### Screening crystals that contain arsenic for a target band gap

Which of 14 crystals that contain arsenic has a band gap of 0.64 eV, within 0.09 eV? We calculate the band gap for one candidate at a time with HSE06+D3(BJ) in VASP. Before these calculations, all structures had been relaxed with r2SCAN+D3(BJ).

Known mean atomic mass of each candidate:

| candidate | structure | mean atomic mass (u) |
|---|---|---|
| As2S3 | P2_1/c | 49 |
| As2S3 | Pnma | 49 |
| Sb2AsTeSe | C2/m | 105 |
| AlBAsN | Amm2 | 32 |
| As4Te3 | R-3m | 97 |
| Sb2AsTe2 | C2/m | 115 |
| Sb4As2Te3Se | Cm | 110 |
| AsP5 | Cm | 38 |
| As2Te3 | Pnma | 107 |
| Sb2AsS2 | C2/m | 77 |
| Na2La2AsCl5 | I4/mmm | 58 |
| AsTeI | P3m1 | 110 |
| Sb2AsSe2 | C2/m | 95 |
| Sb2AsO2 | C2/m | 70 |

The search relies on a rule for crystals that contain arsenic. From earlier results, those with a higher mean atomic mass mostly show a smaller band gap. The first candidate is AlBAsN. Its band gap comes out as 2.24 eV. Too high. We pick a candidate with a higher mean atomic mass, Sb2AsS2 (77 u). The result is 0.60 eV. This crystal is the match. The search took two runs.